### ZnSe (wurtzite): biaxial strain in the (0001) plane required for a target density

The biaxial strain in the (0001) plane is sought at which ZnSe (wurtzite) has a density of 5.00 g/cm³, within 0.01 g/cm³, using calculations with PBE in VASP 6.6.1. No settings other than -1, 0, +1 and +2 % were accessible to the calculations.

A first calculation at 0 % gives 5.07 g/cm³. It is known that stretching a crystal usually lowers its density. As the current value is too high, the next run uses +2 % and gives 4.93 g/cm³. By a linear estimate from the last two runs, the target lies at about +1.0 %. The nearest setting, +1 %, yields 5.00 g/cm³. The search thus ends after three runs, the target of 5.00 g/cm³ being met within the tolerance.